At which biaxial strain in the (001) plane does the volume per atom of Fe9CoPd2 (P4/mmm) reach 12.460 Å³, within 0.006 Å³? Calculations with PET-OMat-S in UPET 0.3.1 answer this. The choice is limited to -0.75, 0, +0.75 and +1.5 %, since runs are possible only there.

Starting at 0 %, the value is 12.501 Å³. So far the result is too high, and stretching a crystal usually gives it more volume. The search therefore continues with −0.75 %, giving 12.463 Å³. That lies close enough to the target of 12.460 Å³, and the search stops here.